One candidate at a time, PET-OMAD-S calculations in UPET 0.3.1 are used to find which of 17 crystals of three elements reaches an entropy at 298 K of 44.4 J/(K·mol of atoms), to within 1.0 J/(K·mol of atoms). From earlier calculations, the mean nearest-neighbour distance is available for every candidate. These values are tabulated below.

| candidate | structure | mean nearest-neighbour distance (Å) |
|---|---|---|
| CaPbTe2 | P4/mmm | 3.191 |
| Al4Co3Ru | Im-3m | 2.483 |
| TiRhSb | half-Heusler | 2.627 |
| Sc4As3P | Pm-3m | 2.687 |
| MgZnTe2 | P-4m2 | 2.681 |
| AlGa3P4 | P-4m2 | 2.358 |
| CaCu2Si2 | I4/mmm | 2.509 |
| CdGeO3 | R-3 | 1.955 |
| GaAlAs2 | R3m | 2.455 |
| NaScO2 | R-3m | 2.199 |
| In3P2N | I-4m2 | 2.379 |
| Cd4TeS3 | P-43m | 2.573 |
| CsRbF2 | P4/mmm | 2.894 |
| AlNiCu | P3m1 | 2.455 |
| Y3Ag2Ir | P-3m1 | 2.992 |
| TiAlNi2 | Heusler | 2.524 |
| AlGaF6 | R-3 | 1.825 |

In earlier results for crystals of three elements, the entropy at 298 K is mostly higher where the mean nearest-neighbour distance is larger. This was taken as a guide for the search among crystals of three elements.

1. The search begins with Al4Co3Ru, which gives 21.9 J/(K·mol of atoms).
2. Too low. Next is Y3Ag2Ir, whose mean nearest-neighbour distance is larger (2.992 Å). Result: 43.7 J/(K·mol of atoms).

This result meets the target of 44.4 J/(K·mol of atoms), so the crystal sought has been found, after two runs.